# Finding the strain along [11-20] under uniaxial stress that gives AlN (wurtzite) a desired band gap

This section seeks the strain along [11-20] under uniaxial stress at which AlN (wurtzite) attains a band gap of 5.502 eV, to within 0.020 eV, using G0W0@PBE as implemented in ABINIT 10.8.3. Before these calculations were carried out, the crystal structures had been relaxed with a different method, PBE. Calculations are available only at 0, +1.2, +2.4 and +3.6 %, so the answer can be given only in terms of these settings.

The first setting tried is +3.6 %, which gives 5.191 eV. The opening run used a setting at the limit of the range, and its value turned out to be too low. This left only one side of the range open, so the search moved on to +1.2 %, where the value was 5.398 eV. A straight line through the last two runs reaches the target at about 0.0 %. The nearest available setting is 0 %, which gives 5.498 eV. At 0 %, the calculation gives 5.498 eV, which is close enough to 5.502 eV, and the search therefore stops after three runs.